The question here was which of the 15 zinc-doped crystals reaches a maximum gap near the Fermi level of 1.319 eV to within 0.200 eV. I used PBEsol in Quantum ESPRESSO 7.5 and calculated the candidates one after the other.

The following table shows the change in volume per atom of the candidates, as known from earlier calculations.

```
candidate  crystal structure                      defect  change in volume (%)
YAlIn2N4                  Pm  Zn-doped, cell of 32 atoms                  −2.3
Ga3InP4                P-43m  Zn-doped, cell of 32 atoms                  −0.4
ScAlO3                   R32  Zn-doped, cell of 40 atoms                   1.2
Na3Sb               P6_3/mmc  Zn-doped, cell of 24 atoms                  −0.9
CdS                 wurtzite  Zn-doped, cell of 36 atoms                  −1.4
AlN                rock salt  Zn-doped, cell of 32 atoms                   1.2
GaAl3N4                   Pm  Zn-doped, cell of 32 atoms                   0.8
Cs2YAgCl6              Fm-3m  Zn-doped, cell of 40 atoms                   0.1
AlIn3N4                P-43m  Zn-doped, cell of 32 atoms                   0.9
Sc3In2N5                C2/m  Zn-doped, cell of 30 atoms                  −1.2
Li4CrMoO8               Amm2  Zn-doped, cell of 28 atoms                   0.7
La2ScAlO6                R-3  Zn-doped, cell of 40 atoms                   1.3
NaLiNb2O6                 R3  Zn-doped, cell of 40 atoms                  −0.4
GaAlN2                Pmn2_1  Zn-doped, cell of 32 atoms                   0.2
GaIn2P3                 P3m1  Zn-doped, cell of 24 atoms                  −2.5
```

Earlier results for zinc-doped crystals show that those with a larger change in volume per atom mostly have a larger maximum gap near the Fermi level. I used this to guide my choice.

1. I began the search with Zn-doped GaAl3N4 and obtained 3.139 eV.
2. Because the result was too high, I looked for a smaller change in volume per atom and chose Zn-doped Na3Sb at −0.9 %. I got 0.278 eV.
3. Because the result was too low, I looked for a larger change in volume per atom and chose Zn-doped Cs2YAgCl6 at 0.1 %. I got 2.193 eV.
4. To bring the result down, I went to Zn-doped Ga3InP4, which has a smaller change in volume per atom (−0.4 %). Its result was 1.186 eV.

So this is the crystal I was searching for, and I stopped at this point.